Co3NiGe4 (R3): mean nearest-neighbour distance against biaxial strain in the (0001) plane

Which biaxial strain in the (0001) plane brings the mean nearest-neighbour distance of Co3NiGe4 (R3) to 2.3764 Å? We accept results within 0.0007 Å. Each run is done with VASP 6.6.1 at the PBEsol level. The list of possible settings is fixed: -1.6, -0.8, 0, +0.8 and +1.6 %. Runs at other settings are not possible.

The first run, at -1.6 %, gives 2.3559 Å. The last result is too low. The relevant physics is that stretching a crystal usually moves its atoms apart. -0.8 % lies on the side this suggests. Its result is 2.3626 Å. A linear estimate from the last two points puts the target near +0.85 %. We run +0.8 %, the closest setting. It gives 2.3749 Å. We moved in the right direction but fell short. So we go on to +1.6 %. The result is 2.3767 Å. This matches 2.3764 Å within the tolerance. No further runs are needed. For exactly 2.3764 Å, interpolation gives a setting of about +1.467 %.

All runs from this page are collected here. They appear in the order they were made.

| strain (%) | mean nearest-neighbour distance (Å) |
|---|---|
| -1.6 | 2.3559 |
| -0.8 | 2.3626 |
| 0.8 | 2.3749 |
| 1.6 | 2.3767 |